We want the density of Li3SbS3 (R-3) to be 3.128 g/cm³, within 0.060 g/cm³. The question is which share of S replaced by Se gives this. Calculations with PBEsol in VASP 6.6.1 answer it. The allowed settings are 0, 16.7, 50, 83.3 and 100 %. We cannot run a calculation at any other setting.

At 50 %, the first calculation gives 3.524 g/cm³. The value is above the target. We do not yet know the direction. A second run at 16.7 % gives 3.117 g/cm³. This value is close enough to the target of 3.128 g/cm³. The search stops here. If we interpolate between the runs, the value 3.128 g/cm³ lies at about 17.6 %.